**Which of the crystals that contain silicon has the wanted shear modulus?**

The goal is a shear modulus of 109.4 GPa, within 3.0 GPa. The candidates are 15 crystals that contain silicon. We calculate them one after the other with PET-OMat-S, using UPET. We already know the volume per atom of every candidate from earlier calculations:

| candidate | structure | volume per atom (Å³) |
|---|---|---|
| Pt3IrSi4 | Cm | 15.06 |
| LaFe3Si2 | P6/mmm | 14.81 |
| TiWSi4 | F222 | 13.87 |
| Si6Ge7Sn | R3 | 22.87 |
| ZrSi2N3 | P-3m1 | 9.47 |
| Si4GeC3 | P-4m2 | 12.57 |
| PtIr3Si3Ge | Pm | 15.11 |
| VNi2RuSi8 | P4/mmm | 14.16 |
| Ta2CoNiSi2 | R3m | 14.97 |
| Si5GeSn2 | Amm2 | 24.25 |
| YOs2ReSi2 | Cmmm | 16.55 |
| ThFe2Si2 | I4/mmm | 15.69 |
| Zr2TaCo2Si3 | Cmc2_1 | 14.96 |
| SiC | I2_12_12_1 | 11.18 |
| ZrNi6Si4 | P-6m2 | 12.28 |

For crystals that contain silicon, earlier results show that a larger volume per atom mostly goes with a lower shear modulus. We use this to pick the next candidate. For VNi2RuSi8, the first candidate, the shear modulus is 64.7 GPa. The value is below the target. So the next crystal should have a smaller volume per atom. ZrSi2N3 has 9.47 Å³, and it gives 137.4 GPa. A straight line through the last two results puts the target at a volume per atom of about 11.28 Å³. Of the crystals left, SiC comes nearest, with 11.18 Å³. It gives 110.4 GPa. This value is close enough to 109.4 GPa. We have found our crystal.